We look for the pressure that gives As2H2C9S2Cl2 (P-1) a lattice parameter c of 9.782 Å, within 0.004 Å. Each run is an HSE06+D3(BJ) calculation in the unnamed plane-wave code. Runs were possible at a fixed set of settings only. These were 0, 0.5, 1 and 2 GPa.

A first calculation at 0 GPa gives 9.833 Å. It is known that pressure usually shortens the lattice parameters. With the value too high, the search turns to 0.5 GPa. The result there is 9.797 Å. The value moved toward the target but stopped short. The next run, at 1 GPa, gives 9.783 Å. That meets the target of 9.782 Å, so the search is over.

The following table gathers the runs described above, in the order they were done.

```
pressure (GPa),c (Å)
0,9.833
0.5,9.797
1,9.783
```